This search looks for a crystal with a Young's modulus of 74.90 GPa, within 7.00 GPa, among 13 crystals that contain gallium. Each candidate is calculated separately with PET-OMat-S as implemented in UPET 0.3.1. Earlier calculations give the following values of volume per atom for the candidates.

```
candidate,structure,volume per atom (Å³)
AlGa2SbAs2,Imm2,25.815
Sc2AlGa2N5,R3m,10.221
La2Ga4NiPd,Amm2,20.884
Al2Ga2InP5,I-4m2,21.904
GaIn5N6,P-6m2,14.753
GaIn4Sb3As2,Cm,32.316
Ga3In4P7,R3m,24.035
Ga2PbH2,P-3m1,16.270
Al2GaSb3,P3m1,30.163
Al2GaSbP2,Cm,23.586
Ga3AlAs4,Pm-3m,19.300
ScGaInN3,C2/m,11.485
Ga5BiSb4,Cm,30.734
```

For crystals that contain gallium, earlier results indicate that the Young's modulus is mostly lower where the volume per atom is larger. This trend is used to select the next candidate.

1. For the first candidate, Ga5BiSb4, the Young's modulus comes out as 65.87 GPa.
2. Since the value falls short of the target, the search moves to a smaller volume per atom and takes Al2GaSb3 (30.163 Å³). Its result is 72.22 GPa.

The result agrees with the target of 74.90 GPa within the tolerance, and this crystal is therefore the one that was sought.